Calculations with PBE+D3(BJ), performed in GPAW, were used to establish at which biaxial strain in the (0001) plane the density of MoS2 (P6_3/mmc) came to 4.88 g/cm³ within a tolerance of 0.02 g/cm³. Only the settings -1.5, 0, +1.5 and +3 % were accessible to the calculations.

The first run, at 0 %, gave 5.13 g/cm³.

The current value was too high, and because stretching a crystal usually lowers its density, the search turned to the side this implied. At +1.5 % the result was 5.01 g/cm³.

Drawing a straight line through the two most recent results gave an estimate of about +3.1 %. At +3 %, the nearest setting available, the value was 4.89 g/cm³.

As this was within the tolerance, the search stopped at that point.